**Looking for the biaxial strain in its plane that gives ZrHf2Se6 (single layer) the wanted minimum direct gap**

Looking for the biaxial strain in its plane that puts the minimum direct gap of ZrHf2Se6 (single layer) at 1.37 eV to within 0.01 eV, using PBE calculations in FLEUR MaX-R8.1. All geometries had been relaxed with PBEsol before this step. The available settings are limited to -1.5, 0, +1.5 and +3 %, and the answer must be sought among these.

Run 1 at 0 % gives 1.29 eV. That is too low, and one run doesn't show which way to go, so we tried -1.5 % next. It gives 1.24 eV.

From a straight line through the two latest results, the target should be near +2.4 %. At +3 %, the closest option, the result is 1.37 eV. That is within the tolerance, so the search stops here after three runs.